Here's a search for the share of V replaced by Mo at which V3Pd (Pm-3n) has a density of states near the Fermi level of 0.780 states/eV per atom (tolerance 0.020 states/eV per atom). All runs are HSE06, done in the unnamed plane-wave code. For reference, the setup only allows runs at 0, 4.17, 8.33 and 16.67 %.

The first setting tried is 0 %, which gives 0.895 states/eV per atom. That first value was too high, and because it came from the setting at the edge of the range, there's just one direction left to try. 8.33 % came next and gave 0.815 states/eV per atom.

That moved the right way but not far enough, so the next run is further on, at 16.67 %. It gives 0.738 states/eV per atom. So the search ends without a match. The results for 8.33 % and 16.67 % bracket 0.780 states/eV per atom, but both are outside the tolerance. The nearest is 8.33 % at 0.815 states/eV per atom, and a linear interpolation suggests the target would be reached at about 12.1 %.